## On the biaxial strain in the (0001) plane required for a given volume per atom of ZrHfCN (R3m)

At which biaxial strain in the (0001) plane does the volume per atom of ZrHfCN (R3m) come to 12.204 Å³, within 0.030 Å³? Calculations with PET-OMAD-S, carried out in UPET, are used to answer this. The settings for which runs can be made are limited to -2, -1, 0, +1 and +2 %. Values between or beyond these cannot be calculated.

A first run is made at -1 %. It gives 11.879 Å³.

The result so far is too low, and since stretching a crystal usually gives it more volume, the setting +1 % is the appropriate next step. It gives 12.187 Å³. This lies within the tolerance of the target value, and no further runs are needed.